This search goes through 13 crystals of space group Cmmm to find one with a net spin moment per atom of 0.68 μB, within 0.09 μB. The net spin moment per atom is calculated with PBE in CP2K, one candidate at a time. As a preparation step, all crystal structures were relaxed with PBEsol.

Here is the density of states near the Fermi level of every candidate, taken from earlier calculations:

| candidate | DOS within 0.2 eV of the Fermi level (states/eV per atom) |
|---|---|
| NbCrO4 | 0.141 |
| Mn2AlB2 | 0.436 |
| NbVSe4 | 0.751 |
| FeCo3 | 0.928 |
| MnFe3 | 0.942 |
| MnW | 0.772 |
| FeCo | 0.754 |
| HfVO4 | 0.439 |
| CoCu3 | 0.687 |
| NbVO4 | 0.514 |
| NbCrS4 | 0.430 |
| RhMoS2O2 | 0.724 |
| Fe7Co | 0.831 |

Earlier results for crystals of space group Cmmm show that those with a higher density of states near the Fermi level mostly have a larger net spin moment per atom. We can use this to guide the choice.

1. The first candidate is HfVO4, and its net spin moment per atom comes out as 0.17 μB.
2. This is too low, so a crystal with a higher density of states near the Fermi level is taken next: NbVO4, with 0.514 states/eV per atom. It gives 0.31 μB.
3. A straight line through the last two results puts the target at a density of states near the Fermi level of about 0.712 states/eV per atom. Among the crystals left, RhMoS2O2 comes nearest (0.724 states/eV per atom), and it gives 0.00 μB.
4. This time the rule of thumb did not hold: RhMoS2O2 took us further from the target. Clearly the density of states near the Fermi level is not the only factor, so we go on. Because the result is too low, we choose FeCo3, whose density of states near the Fermi level of 0.928 states/eV per atom is higher. Its result is 1.85 μB.
5. Using a straight line through the two latest results, the estimate is a density of states near the Fermi level of about 0.799 states/eV per atom. Of the candidates left, MnW (0.772 states/eV per atom) is closest, and its result is 0.68 μB.

Here we have found the crystal we wanted, after five runs.